# NiPtSi (half-Heusler): reaching a target change in volume per atom by varying the pressure

The question here is at which pressure the change in volume per atom of NiPtSi (half-Heusler) comes to -7.10 %, to within 0.30 %. Calculations with PBE in VASP 6.6.1 are used to find it. The settings open to us are limited to 5, 10, 15 and 20 GPa, so only these can be considered.

At 5 GPa, the first calculation yields -2.69 %. Too high at the first, end-of-range setting. That leaves settings on one side only. The next, 10 GPa, gives -5.00 %. By a linear estimate through the last two runs, the target lies near 14.5 GPa. The run at 15 GPa, the nearest available setting, gives -7.04 %. Since this falls within the tolerance, the search ends after three runs.